Solution: the pressure needed for a given volume per atom of Zn3Sn3As4 (P-42m)

We look for the pressure that brings the volume per atom of Zn3Sn3As4 (P-42m) to 26.28 Å³, allowing a deviation of 0.05 Å³. Each run uses PBE in VASP 6.6.1. The available settings are 0, 0.5, 1 and 2 GPa, and no other values can be run.

At 2 GPa, the first calculation gives 25.55 Å³. It is known that pressure lowers the volume per atom. Since the value so far is too low, this points the search toward 1 GPa, and that setting gives 26.03 Å³. A straight line through the last two runs reaches the target at about 0.48 GPa. The nearest available setting is 0.5 GPa, which gives 26.30 Å³. The search is therefore complete after three runs, with the result within the tolerance.